In this section I look among 11 point defects in crystals that contain selenium for one whose maximum gap near the Fermi level is 1.558 eV, to within 0.050 eV. Each candidate was calculated in turn with HSE06, using the unnamed plane-wave code. I begin with the distance to the site's neighbours of the candidates, known from earlier calculations and given in the table below.

```
candidate	crystal structure	defect	mean distance to neighbours (Å)
CdSe	wurtzite	6.25% Zn	2.4979
SnPb3Se4	Pmn2_1	Ge-doped, cell of 32 atoms	3.0142
Sn3TeSe8	–	I-doped, sheet, cell of 36 atoms	3.1264
GaCdSbSe	R3m	S-doped, cell of 52 atoms	2.5643
ZnSe	wurtzite	Pb-doped, cell of 36 atoms	2.8687
Cu2ZnSnSe4	I-42m	Mg-doped, cell of 40 atoms	2.5593
InCdAgSe3	Cm	Na-doped, cell of 36 atoms	2.7761
Sn3Pb3Se5S	P3m1	Sb-doped, cell of 48 atoms	2.9238
GeSe2	I-42d	In-doped, cell of 48 atoms	2.5854
Zn5Be2Se3S4	R3m	Sb-doped, cell of 42 atoms	2.4882
GaCuSe2	I-42d	10% Pt	2.4926
```

My choice is guided by earlier results for point defects in crystals that contain selenium, in which those with a larger distance to the site's neighbours mostly show a smaller maximum gap near the Fermi level.

The search starts with Sb-doped Sn3Pb3Se5S. Its maximum gap near the Fermi level is 0.478 eV.

This is too low, so I turned to a crystal with a smaller distance to the site's neighbours: Mg-doped Cu2ZnSnSe4, whose distance to the site's neighbours is 2.5593 Å. It gives 0.777 eV.

As the value is too low, I went on to Sb-doped Zn5Be2Se3S4, whose distance to the site's neighbours of 2.4882 Å is smaller. The calculation gives 1.717 eV.

A linear estimate from the last two results places the target near a distance to the site's neighbours of 2.5002 Å. The closest remaining candidate is CdSe with 6.25% Zn (2.4979 Å), which gives 1.562 eV.

That matches the target of 1.558 eV, and the search among the crystals is complete.